## A target defect formation energy among point defects in crystals that contain tantalum

Which of 8 point defects in crystals that contain tantalum has a defect formation energy of 4.0 eV, within 0.2 eV? We calculated the defect formation energy for one candidate at a time with MACE-MPA-0 in MACE.

The outward shift of the neighbours of each candidate is already known from earlier calculations:

```
candidate  crystal structure                                             defect  mean outward shift of neighbours (Å)
TaNb2CN2                Immm                Ta-on-Nb antisite, cell of 30 atoms                                   0.0
Li2TaNbS6                 R3  Nb-on-Li antisite (site 2 of 2), cell of 30 atoms                                  -0.1
Ta2W2CN3                Cmm2                 W-on-Ta antisite, cell of 32 atoms                                   0.0
Ba2ZrTaO6              Fm-3m                       Ta vacancy, cell of 39 atoms                                   0.2
TiTaSi2                 R-3m                       Si vacancy, cell of 27 atoms                                   0.0
TaSiC2                   R3m                       Ta vacancy, cell of 27 atoms                                   0.1
Ti2TaNbC4                R3m                Ta-on-Nb antisite, cell of 32 atoms                                   0.0
Ta6CN2                 P-31m                       Ta vacancy, cell of 26 atoms                                   0.0
```

Earlier results for point defects in crystals that contain tantalum suggest that the defect formation energy is mostly higher where the outward shift of the neighbours is larger, and the search uses this as a guide.

We began with the Ta vacancy in Ta6CN2, which gives 3.0 eV. That is too low, so next is a crystal with a larger outward shift of the neighbours: the Ta vacancy in TaSiC2, at 0.1 Å. It gives 4.1 eV. That identifies the crystal sought, and no further candidates are needed.